We search for the pressure at which the lattice parameter c of NiPd2PtSi4 (Pm) reaches 5.943 Å within 0.003 Å, using PET-MAD-S 1.6 calculations in UPET. The available settings are limited to 0, 1.5, 3, 4.5 and 6 GPa.

A first run at 1.5 GPa gives a value of 5.971 Å.

So far the result is too high. From physics, pressure usually shortens the lattice parameters. This points to 4.5 GPa, and the run gives 5.942 Å.

The search therefore ends after two runs, since the result falls within the tolerance.

We interpolate between the calculated points and find that exactly 5.943 Å lies near 4.40 GPa.